At what pressure does Zn4TeS3 (Cm) attain a lattice parameter c of 6.9074 Å, to within 0.0100 Å? Calculations with MACE-MPA-0 in MACE 0.3.16 are used to answer this. Calculations are available only at the following settings: 0, 2, 4, 6 and 8 GPa.

At 6 GPa, the initial calculation yields 6.7273 Å.

The result up to this point is too low. Given that pressure usually shortens the lattice parameters, the setting 4 GPa is examined next. It gives 6.7794 Å.

According to a linear estimate based on the last two runs, the target should be met at about -0.9 GPa. At 0 GPa, the nearest setting that can be used, the result is 6.9109 Å.

This value satisfies the tolerance, and the search therefore ends.